## Matching a wanted maximum zone-centre phonon frequency without LO shift across crystals of space group R3m

Among 12 crystals of space group R3m, we look for one with a maximum zone-centre phonon frequency without LO shift of 351.8 cm⁻¹, to within 20.0 cm⁻¹. Candidates are calculated one after another with PET-OMat-S in UPET 0.3.1.

The following table gives the known mean atomic mass for every candidate.

```
candidate      mean atomic mass (u)
Al4CdAs4Te                     64.8
Li2MnCo3O8                     26.7
VInC2                          47.4
Fe2Pt2SnSb                    123.7
BaZrPI                         96.6
AlIn2B2P5                      43.3
Y3Sc3AlN7                      37.6
CaAlSbS                        55.2
Cd5Hg3Se4S4                   100.5
Ta2GaC                        110.9
BaSrHf2Au4Bi4                 183.8
MnZnSeS                        57.8
```

Earlier results for crystals of space group R3m show that those with a higher mean atomic mass mostly have a lower maximum zone-centre phonon frequency without LO shift. This guides the choice of the next candidate.

The calculation for VInC2, the first candidate, gives 812.2 cm⁻¹.

This is too high, so the next candidate has a higher mean atomic mass: Fe2Pt2SnSb, at 123.7 u. It gives 176.5 cm⁻¹.

Linear estimate for the mean atomic mass: about 102.7 u. The nearest remaining candidate, Cd5Hg3Se4S4 at 100.5 u, gives 270.1 cm⁻¹.

From a straight line through the two latest results, the target lies at a mean atomic mass of roughly 80.2 u. We take Al4CdAs4Te, with 64.8 u, and obtain 359.1 cm⁻¹.

This crystal is the one sought, and the search ends.